Selection from films with (100) faces by surface energy

Here the question is which of 11 films with (100) faces reaches a surface energy of 0.53 J/m² within 0.01 J/m², answered by calculating one candidate at a time with PBEsol in GPAW 26.7.0.

The mean nearest-neighbour distance of each candidate, known from earlier calculations, is listed in the following table.

```
candidate       crystal structure    film  mean nearest-neighbour distance (Å)
Ba2Bi(100)                 I4/mmm   7.8 Å                               3.5508
AlIn4SbP4(100)                I-4  18.7 Å                               2.4908
CoGe(100)                    C2/m   5.7 Å                               2.3405
SrAg2As2(100)              P4/nmm   4.4 Å                               2.6640
BaMgGe(100)                P4/nmm  11.6 Å                               2.9591
SrSnP(100)                 P4/nmm   8.6 Å                               2.6233
In(100)                    I4/mmm  15.4 Å                               3.1911
Al2GaAs3(100)                Imm2   4.0 Å                               2.4033
SrScSi4(100)                I-4m2   6.3 Å                               2.5246
GePbSeS(100)               Pmn2_1   4.1 Å                               2.6399
KGa2In2(100)               I4/mmm   4.6 Å                               2.8132
```

Since, for films with (100) faces, a larger mean nearest-neighbour distance has mostly been found together with a lower surface energy, this trend served as a guide for the choice.

To begin, SrSnP(100) is taken, giving a surface energy of 0.77 J/m². As the value is above the target, KGa2In2(100) is chosen next for its larger mean nearest-neighbour distance of 2.8132 Å, and it gives 0.53 J/m². The search thus ends with this crystal, which meets the target within the tolerance.